### Finding the share of Cd replaced by Hg that gives CdSe (wurtzite) the wanted transverse speed of sound

We're searching for the share of Cd replaced by Hg that gives CdSe (wurtzite) a transverse speed of sound of 1.322 km/s, plus or minus 0.008 km/s, by running r2SCAN in VASP 6.6.1 at several settings. We can only run the calculation at a fixed set of settings, namely 0, 16.7, 66.7, 83.3 and 100 %.

The first run, at 100 %, gives 1.304 km/s. So the opening run was at the edge of the range, and it gave too low a value. There is no room to go further out, which means every remaining candidate is on one side. We take 83.3 % next and get 1.342 km/s. The search ends without a match. Settings 83.3 % and 100 % are neighbours, and the target of 1.322 km/s lies between their results, but neither result is within the tolerance. The closer of the two is 100 %, at 1.304 km/s. Drawing a straight line between the two results, the target would be reached at about 92 %.